The task is to pick from 14 crystals of three elements one whose effective electron mass is 0.073 mₑ, to within 0.010 mₑ. I run PBE+D4 calculations in CP2K 2026.2 for one candidate after another.

For each candidate I already know the minimum direct gap from earlier calculations:

```
candidate         minimum direct gap (eV)
ZnHgS2 (P-4m2)                      0.516
B4PN3 (Imm2)                        1.411
Ga2SiO5 (Pnma)                      3.293
MgCdS2 (R-3m)                       1.583
MgZn2O3 (I-4m2)                     1.362
NaAgO (I4/mmm)                      1.411
MgZnSe2 (R3m)                       1.537
AlGaO3 (R3m)                        2.572
Cd5Se2S3 (R3m)                      0.640
Bi2SeO2 (I4/mmm)                    1.486
Al2SiO5 (Pnma)                      5.313
Al2SbAs (P3m1)                      0.337
Li4SeS (R-3m)                       3.616
BaMgSe2 (R-3m)                      1.970
```

Earlier results for crystals of three elements show that those with a larger minimum direct gap mostly have a larger effective electron mass. I use this to choose the next candidate.

1. The first candidate is AlGaO3. Its effective electron mass is 0.319 mₑ.
2. Too high. I move to a smaller minimum direct gap and choose ZnHgS2 (0.516 eV), which gives 0.074 mₑ.

That is within tolerance: 0.074 mₑ for ZnHgS2. I made two runs to get here.